## Screening crystals of space group I-4m2 for a specified maximum zone-centre phonon frequency without LO shift

To find a crystal with a maximum zone-centre phonon frequency without LO shift of 319 cm⁻¹, within 5 cm⁻¹, among 10 crystals of space group I-4m2, the candidates are calculated successively with PBE in GPAW 26.7.0. For each candidate, the bulk modulus has been determined in earlier calculations. These values are collected below.

```
candidate   bulk modulus (GPa)
In2TlP3                   55.9
MgHg2Te3                  34.2
Al3Sb2P                   58.2
Si2Ge3Pb                  56.4
Mg3Se2S                   48.6
Si5Sn                     75.9
AlIn2SbAs2                49.6
Al3BiSb2                  46.2
YCoCuP2                  135.4
Al2InAs2N                 79.6
```

Among crystals of space group I-4m2, a higher bulk modulus has in earlier results mostly gone together with a higher maximum zone-centre phonon frequency without LO shift. The search draws on this tendency.

The search begins with Si2Ge3Pb, whose maximum zone-centre phonon frequency without LO shift is calculated to be 360 cm⁻¹.

Being too high, this value points to a crystal with a lower bulk modulus. Al3BiSb2, with 46.2 GPa, is calculated next and gives 317 cm⁻¹.

Accordingly, this is the crystal that was looked for, and no further candidates need be examined.